## Search among crystals of the Cu3Au type that contain ruthenium for a given bulk modulus

This search looks for a bulk modulus of 261 GPa, within 2 GPa, among 8 crystals of the Cu3Au type that contain ruthenium. Each candidate is calculated in turn, using r2SCAN in VASP.

The following table gives the known formation energy of the candidates. All values are from earlier calculations.

```
candidate  formation energy (eV/atom)
PtRu3                           0.059
Ru3Sb                           0.313
Ni3Ru                           0.200
Pt3Ru                           0.069
VRu3                           -0.094
Pd3Ru                           0.228
TaRu3                          -0.197
GaRu3                           0.157
```

The choice follows a trend seen in earlier results for crystals of the Cu3Au type that contain ruthenium. When the formation energy is higher, the bulk modulus is mostly lower.

1. First we calculate Pd3Ru. The bulk modulus is 221 GPa.
2. Too low. We pick a candidate with a lower formation energy, PtRu3 (0.059 eV/atom). The result is 323 GPa.
3. The last two results give a linear estimate: a formation energy of about 0.162 eV/atom. Of the candidates left, GaRu3 is closest, at 0.157 eV/atom. It gives 262 GPa.

This crystal meets the target of 261 GPa. The search ends here.